At which pressure does the lattice parameter c of InGaZnO4 (R3m) come to 25.540 Å, within 0.020 Å? I used PET-OMAD-S calculations in UPET 0.3.1 to find out. My runs can be set up at 0, 2.5, 5 and 10 GPa and nowhere else.

A first calculation at 0 GPa gives 25.736 Å. The current value is too high. From physics, pressure usually shortens the lattice parameters. The next setting is therefore 2.5 GPa, and there the value is 25.606 Å.

The change went the right way but fell short. Going further, to 5 GPa, gives 25.484 Å. I stopped without a setting that matches. The target, 25.540 Å, falls between the results at 2.5 GPa and 5 GPa, which are adjacent, and neither is close enough. The nearest result belongs to 5 GPa and is 25.484 Å. Joining the two results by a straight line, I estimate that 25.540 Å would be reached at about 3.9 GPa.